At which thickness of a film with (001) faces does the density of states near the Fermi level of CoNi (Pmmn) reach 1.562 states/eV per atom, within 0.020 states/eV per atom? Calculations with PBEsol in Quantum ESPRESSO answer this. Sampling is restricted to 4.3, 8.5, 12.8 and 17.1 Å, with nothing in between.

A first calculation at 8.5 Å returns 1.301 states/eV per atom. With the value below target and no direction yet known, a run at 4.3 Å follows and yields 1.575 states/eV per atom. The target of 1.562 states/eV per atom is met within the tolerance, and the search is complete after two runs.